The aim is to find, among 11 crystals of space group C222, one whose shear modulus is 16 GPa within 4 GPa. Candidates are done one at a time, with PET-OMat-S in UPET 0.3.1.

The volume per atom of each candidate is known from earlier calculations. The table lists it.

| candidate | volume per atom (Å³) |
|---|---|
| TaMo2Si6 | 13.90 |
| Zr2NbGe6 | 17.71 |
| V2Zn5In | 15.94 |
| AlGa5As6 | 23.77 |
| Al6AsP5 | 21.30 |
| V2Zn5Pt | 14.50 |
| ZnFeSn8 | 24.15 |
| CoAuSn8 | 24.50 |
| Lu2FeNi3B4C2 | 10.56 |
| Lu2Fe3NiB4C2 | 10.69 |
| TiTaSi3Ge | 14.90 |

For crystals of space group C222, earlier results link volume per atom and shear modulus. A larger volume per atom usually comes with a lower shear modulus. The next candidate is chosen on this basis.

V2Zn5Pt goes first and gives 43 GPa. Since this exceeds the target, the search moves to a larger volume per atom. V2Zn5In has 15.94 Å³ and gives 15 GPa. This crystal matches the target. The search ends after two runs.